At which pressure does the mean nearest-neighbour distance of Rb2AgBiCl6 (P4/mmm) reach 2.795 Å, within 0.007 Å? Calculations with PBE in VASP 6.6.1 answer this. The possible settings are 0, 2, 4 and 8 GPa. Values between them were not calculated.

A first calculation at 8 GPa yields 2.695 Å. The result so far was too low. Since pressure usually brings the atoms closer together, the next run used 4 GPa. It gave 2.763 Å. By a linear estimate, the target lies at about 2.1 GPa. The run is made at 2 GPa, the nearest possible setting. It yields 2.798 Å. The value is within the tolerance of the target, so the search stopped.